**The pressure at which KYS2 (R-3m) attains a chosen band gap**

The aim here is to find the pressure at which KYS2 (R-3m) has a band gap of 3.26 eV to within 0.01 eV. We address this with HSE06@PBE in GPAW. Structural relaxation was carried out separately, with PBEsol, ahead of these calculations. Runs are available at 0, 2, 4 and 6 GPa and at no other settings.

At 0 GPa, the starting point, the result is 3.36 eV.

Because the first run was already at a limit of the range and came out too high, the remaining choices all fall on one side. 4 GPa was next in line and produced 3.16 eV.

From a straight line through the last pair of results, the target should be reached near 2.0 GPa. The nearest setting available to us is 2 GPa, and it yields 3.26 eV.

This meets the target of 3.26 eV within the tolerance, which concludes the search.